# Target lattice parameter a of SnSe (single layer): search over share of Sn replaced by Pb

Sought: the share of Sn replaced by Pb that gives SnSe (single layer) a lattice parameter a of 4.2586 Å, within 0.0050 Å. All runs were made with PBEsol in the unnamed plane-wave code. No settings other than 0, 25, 50, 75 and 100 % were considered in the calculations.

The value obtained in the first run, at 0 %, is 4.2336 Å.

The extreme setting used first gave too low a value. Consequently, only the settings on one side were left to be tried, and the run with 25 % followed, yielding 4.2576 Å.

The deviation from the target is within the tolerance. The search was therefore closed.